The volume per atom of HfSiC2 (R3m) should reach 12.972 Å³, within 0.010 Å³. The strain along [0001] under uniaxial stress needed for this is found by r2SCAN calculations in VASP. Runs can be made at -2, -1, 0, +1 and +2 % and at no other settings.

Starting at 0 %, the result is 13.098 Å³. The result so far is too high. The search continues on the side indicated by the fact that stretching a crystal usually gives it more volume, with -2 % giving 12.973 Å³. This is within tolerance of the target, 12.972 Å³, and the search ends after two runs.